Finding the pressure that gives InTe (rock salt) a wanted volume per atom

Question: what pressure gives InTe (rock salt) a volume per atom of 29.10 Å³, within 0.10 Å³? Runs at several settings with PBE in VASP answer it. Possible runs are restricted to the settings 0, 1, 2, 3 and 4 GPa.

The first run, at 0 GPa, gives 31.06 Å³. So far the result is too high. From physics we know that pressure lowers the volume per atom. Following that, the next run is at 2 GPa, which gives 29.69 Å³. From the last two results, a straight line meets the target at roughly 2.9 GPa. The run at 3 GPa, the closest available, gives 29.13 Å³. Since this lies within the tolerance, the setting is accepted and the search ends.

The following table sets out each of these runs in the order in which it was made.

| pressure (GPa) | volume per atom (Å³) |
|---|---|
| 0 | 31.06 |
| 2 | 29.69 |
| 3 | 29.13 |